# Finding the pressure that gives MgTe (P4_2/mnm) a chosen density

This search looks for the pressure that gives MgTe (P4_2/mnm) a density of 3.78 g/cm³. The tolerance is 0.01 g/cm³. Each run uses SCAN+rVV10 in VASP 6.6.1. Only 0, 0.5, 1 and 1.5 GPa can be used. Other settings are not available for runs.

A first calculation at 0 GPa gives 3.63 g/cm³.

The value so far is too low. It is known that pressure raises the density. The next setting is therefore 1 GPa. It gives 3.74 g/cm³.

A straight line through the last two runs reaches the target at about 1.36 GPa. The nearest available setting is 1.5 GPa. It gives 3.78 g/cm³.

The target is met. The search ends here, after three runs.